This example shows how to search for the pressure that brings the mean nearest-neighbour distance of MoN2 (P6_3/mmc) to 1.607 Å, within 0.001 Å. Each run is a PBEsol calculation in VASP. Only the following settings are available for the runs: 0, 5, 10, 15 and 20 GPa.

A first run at 10 GPa returns 1.598 Å. At the moment the value is too low. It helps to recall that pressure usually brings the atoms closer together. Following this, we choose 0 GPa, and the result is 1.611 Å. Fitting a straight line to the last two runs puts the target at about 3.1 GPa. Running at the nearest available setting, 5 GPa, we obtain 1.604 Å. Neither 0 GPa nor 5 GPa gives a result within the tolerance, even though the target of 1.607 Å lies between them and they are adjacent settings. The closest result is 1.604 Å, from 5 GPa. If we join the two results with a straight line, the target is reached at about 2.9 GPa.